The task is to determine the strain along [11-20] under uniaxial stress that brings the mean nearest-neighbour distance of ZnS (wurtzite) to 2.307 Å ± 0.001 Å, by calculations with PBEsol in VASP. Only the settings -3, -2, -1 and 0 % can be computed.

Starting at 0 %, the calculation returns 2.320 Å. The value so far is too high. Since stretching a crystal usually moves its atoms apart, the next setting is -2 %. It gives 2.311 Å. The last two runs, joined by a straight line, meet the target near -2.9 %. Of the available settings, -3 % is closest. It gives 2.307 Å. With the target at 2.307 Å, the result falls within the tolerance. The search therefore stops.